# A wanted in-plane stress for Si3N4 (P31c): finding the right biaxial strain in the (0001) plane

For Si3N4 (P31c), an in-plane stress of 8.9 GPa is wanted, with a tolerance of 1.0 GPa. The biaxial strain in the (0001) plane is changed from run to run, and the in-plane stress is calculated each time with SevenNet-0+D3(BJ) in SevenNet. The choice of settings is limited, since a run can be set up only at -2.4, -1.2, +1.2 and +2.4 %.

At +2.4 %, the first run gives 10.9 GPa.

The result obtained so far is too high. This can be corrected by using the fact that more stretching needs more tensile stress. On that basis +1.2 % is chosen, giving 5.6 GPa.

For the target of 8.9 GPa, the two neighbouring settings +1.2 % and +2.4 % bracket the value, but each misses it by more than the tolerance. The closest result is therefore taken: 10.9 GPa, obtained with +2.4 %. A linear estimate places the target at about +1.9 %.